Screening oxygen vacancies in crystals that contain oxygen by defect formation energy

Target: a defect formation energy of 5.98 eV, within 0.10 eV. Candidates: 10 oxygen vacancies in crystals that contain oxygen. Method: PBEsol in CP2K 2026.2, one calculation per candidate.

Here is the outward shift of the neighbours for each candidate, taken from earlier calculations.

```json
[
  {"candidate": "PdN2O6", "crystal structure": "–", "defect": "O vacancy (site 1 of 3), sheet, cell of 35 atoms", "mean outward shift of neighbours (Å)": 0.018},
  {"candidate": "RuO2", "crystal structure": "P4_2/mnm", "defect": "O vacancy, cell of 23 atoms", "mean outward shift of neighbours (Å)": -0.024},
  {"candidate": "Si3GeO8", "crystal structure": "P1", "defect": "O vacancy (site 2 of 8), cell of 23 atoms", "mean outward shift of neighbours (Å)": -0.188},
  {"candidate": "InAgPt3O8", "crystal structure": "R3m", "defect": "O vacancy (site 2 of 4), cell of 25 atoms", "mean outward shift of neighbours (Å)": -0.059},
  {"candidate": "SiO2", "crystal structure": "P3_221", "defect": "O vacancy, cell of 26 atoms", "mean outward shift of neighbours (Å)": -0.285},
  {"candidate": "IrO2", "crystal structure": "P4_2/mnm", "defect": "O vacancy, cell of 23 atoms", "mean outward shift of neighbours (Å)": -0.136},
  {"candidate": "LiBO2", "crystal structure": "P2_1/c", "defect": "O vacancy (3-fold site), cell of 31 atoms", "mean outward shift of neighbours (Å)": -0.304},
  {"candidate": "GeO2", "crystal structure": "Pa-3", "defect": "O vacancy, cell of 23 atoms", "mean outward shift of neighbours (Å)": -0.004},
  {"candidate": "SrW2O6", "crystal structure": "C2/m", "defect": "O vacancy (site 1 of 2), cell of 26 atoms", "mean outward shift of neighbours (Å)": -0.034},
  {"candidate": "Sc2GaInO6", "crystal structure": "P-3m1", "defect": "O vacancy (next to 3 Ga and 1 Sc), cell of 29 atoms", "mean outward shift of neighbours (Å)": 0.291}
]
```

For oxygen vacancies in crystals that contain oxygen, earlier data suggest the outward shift of the neighbours and the defect formation energy mostly move in opposite directions: a larger outward shift of the neighbours usually means a lower defect formation energy. This steers the search.

The first candidate is the O vacancy in Si3GeO8, with a defect formation energy of 3.93 eV. That is too low, so a crystal with a smaller outward shift of the neighbours is next: the O vacancy in LiBO2, whose outward shift of the neighbours is -0.304 Å. It gives 5.96 eV. This crystal fits the target, and the search ends here.